Finding a target effective electron mass among crystals of space group Cmcm

This search looked among 9 crystals of space group Cmcm for one with an effective electron mass of 0.66 mₑ, within 0.02 mₑ. Candidates were calculated one after another using PBE in Quantum ESPRESSO. Earlier calculations had already given the minimum direct gap for every candidate, as shown in the following table.

```
candidate  minimum direct gap (eV)
RbHO                           2.9
K2AgBi                         0.9
RbAu2Br3                       1.4
LiBF4                          8.4
K2CuAs                         1.2
Y3ReO8                         2.0
CuBF4                          2.2
SrPbO3                         0.8
SrCuBiSe3                      1.2
```

Candidates were chosen using a trend seen in earlier results for crystals of space group Cmcm, where a larger minimum direct gap mostly came with a larger effective electron mass.

The first calculation, for SrCuBiSe3, gave an effective electron mass of 0.27 mₑ. Since the value was too low, RbHO was calculated next, as its minimum direct gap of 2.9 eV was larger. The result was 0.48 mₑ. This was too low, so a crystal with a larger minimum direct gap came next: LiBF4, with a minimum direct gap of 8.4 eV. It gave 0.72 mₑ. No crystal was found. Over three runs, the computed values, together with the search rule, narrowed the expected minimum direct gap to the range from 2.9 eV to 8.4 eV. No untried candidate lay in this range. The closest computed value was 0.72 mₑ, for LiBF4.